### A crystal with a target formation energy among crystals of space group P-3m1

Which of 11 crystals of space group P-3m1 has a formation energy of −0.331 eV/atom, within 0.080 eV/atom? I calculated the formation energy for one candidate at a time, using PBEsol in Quantum ESPRESSO 7.5. Each candidate's mean atomic mass is known beforehand and listed here.

| candidate | mean atomic mass (u) |
|---|---|
| Ba3Zn2Cd | 109.19 |
| W3Mo5N8 | 71.46 |
| BaMgAg2P2O8 | 40.52 |
| CuRu2 | 88.56 |
| Li2SnO2 | 32.92 |
| ScAl3O6 | 22.19 |
| Na2ZnGeO4 | 31.00 |
| MgBe2N2 | 14.07 |
| In3Te2S | 105.29 |
| BaCa2Sb2 | 92.20 |
| Ga3NiRu2 | 78.33 |

Earlier results for crystals of space group P-3m1 show that those with a higher mean atomic mass mostly have a higher formation energy. I used this to choose the candidates.

First candidate: Ba3Zn2Cd, giving −0.179 eV/atom. Too high. I moved to a lower mean atomic mass with In3Te2S (105.29 u), which gives −0.326 eV/atom. The result for In3Te2S, −0.326 eV/atom, meets the target of −0.331 eV/atom. That took two runs.